## A screen of crystals of space group P4/mmm for a given formation energy

Target: a formation energy of -2.096 eV/atom ± 0.100 eV/atom, sought among 13 crystals of space group P4/mmm. Each candidate is a separate LDA calculation in SIESTA 5.4.2. Previous calculations supply the mean nearest-neighbour distance of each candidate, shown in the table that follows.

| candidate | mean nearest-neighbour distance (Å) |
|---|---|
| Sr2MgPdO4 | 2.06 |
| ZrSnPb2O6 | 2.20 |
| NbIr | 2.77 |
| TaAlPt2 | 2.66 |
| Co2PtRuSi8 | 2.32 |
| NbV3 | 2.62 |
| SrHfBi2Sb4 | 3.22 |
| SrCaSn2O6 | 2.17 |
| Ga2Cu | 2.48 |
| TiTaW2 | 2.73 |
| Al4CoNi2Ag | 2.48 |
| SrHfBiSb5 | 3.21 |
| BaNaTi2O6 | 2.10 |

Earlier work on crystals of space group P4/mmm suggests that their mean nearest-neighbour distances and formation energies mostly rise together, a larger mean nearest-neighbour distance going with a higher formation energy. That guided the selection here. Co2PtRuSi8 is calculated first and gives -0.502 eV/atom. Too high. Moving to a smaller mean nearest-neighbour distance, the search takes Sr2MgPdO4, at 2.06 Å, which returns -2.082 eV/atom. This crystal meets the target within the tolerance, and the search finished after two runs.